Problem: at which pressure does the density of Sn3Te2Se (P-3m1) reach 7.01 g/cm³, within 0.05 g/cm³? Calculations with PET-OMAD-S in UPET answer this. At settings other than 0, 2, 4 and 8 GPa, no runs are possible.

The first run, at 0 GPa, gives 6.51 g/cm³. So far the result is too low, and pressure raises the density. This points to 4 GPa as the next setting. It gives 7.01 g/cm³. Since this lies within the tolerance of the target value, no further runs are needed.